Target: a volume per atom of 19.00 Å³, within 0.30 Å³. Candidates: 8 crystals of space group Cm. Method: rVV10 in the unnamed plane-wave code, one candidate per run.

The mean atomic mass is known for every candidate. It is listed below.

```
candidate     mean atomic mass (u)
NbMoS4                        52.8
WMo3SeS7                      64.6
TiS2                          37.3
Mo4Te3S5                      77.2
Hg3BiSbS2Cl8                  85.3
PtSeS                        102.0
TaNbPdSe6                     94.9
Sb4TeSe5                     100.9
```

Earlier results for crystals of space group Cm show that a higher mean atomic mass mostly goes with a larger volume per atom. This guides the choice. The first candidate is Hg3BiSbS2Cl8. Its volume per atom comes out at 27.23 Å³. This is too high, so a crystal with a lower mean atomic mass is next: NbMoS4, with 52.8 u. It gives 19.10 Å³. The tolerance is met. The search is complete after two runs.